**Setting strain along [001] under uniaxial stress to obtain a target density for PdPt2IrSi4 (Pm)**

The aim was to find the strain along [001] under uniaxial stress at which the density of PdPt2IrSi4 (Pm) reached 11.459 g/cm³, within 0.004 g/cm³. Calculations with PBEsol in VASP were used to answer this. Only the settings -2.4, -1.6, -0.8 and 0 % were available for the runs.

Starting at 0 %, the calculated value was 11.400 g/cm³. At this point the result was too low. It is known that stretching a crystal usually lowers its density. The search therefore moved to -1.6 %, which gave 11.458 g/cm³. With the result within the tolerance around the target of 11.459 g/cm³, the search was complete after two runs.